For CaTe (rock salt), the strain along [001] under uniaxial stress is sought at which the transverse strain comes to 0.127 %, with a tolerance of 0.020 %. Each run is a PBEsol calculation in CP2K. Calculations are available only at -2, -1, +1 and +2 %.

At -2 %, the starting point, the value is 0.248 %. It is known that a crystal that is stretched in one direction usually shrinks across it. Given a result that is too high, the search continued with -1 %, which gave 0.122 %.

The value falls within the tolerance, which ends the search after two runs. Interpolation between the runs places the exact value of 0.127 % at about -1.04 %.